# Crystals that contain molybdenum: crystal with a given shear modulus

Question: which of the 12 crystals that contain molybdenum has a shear modulus of 186 GPa, within 6 GPa? The shear modulus is calculated with PET-OMat-S in UPET, one candidate at a time.

For each candidate, the volume per atom is already available from earlier calculations:

```
candidate            volume per atom (Å³)
RuMoN2 (R-3m)                         9.8
AlMoC2 (P-6m2)                       11.6
WMo3N4 (P2/m)                        10.1
TiNbMo2 (Imm2)                       16.5
ZrHfMo2Si2 (Pmc2_1)                  16.8
NbCrMo2C2 (P3m1)                     12.3
LaVMo2 (P2/m)                        20.1
CsMo2BiO8 (P-3m1)                    23.2
TaMoN2 (Pmm2)                        10.6
Hf2MoCN2 (Imm2)                      11.4
Ti3MoN2 (Pc)                         12.5
WMoAs2P2 (Cm)                        16.0
```

Among crystals that contain molybdenum, a larger volume per atom has mostly gone with a lower shear modulus in earlier results. The choice of candidate follows this trend. The first candidate is CsMo2BiO8. Its shear modulus: 10 GPa. Below the target, so the choice moves to a smaller volume per atom. TaMoN2 (10.6 Å³) gives 188 GPa. The result matches the target 186 GPa, so this is the crystal looked for. The search stops after two runs.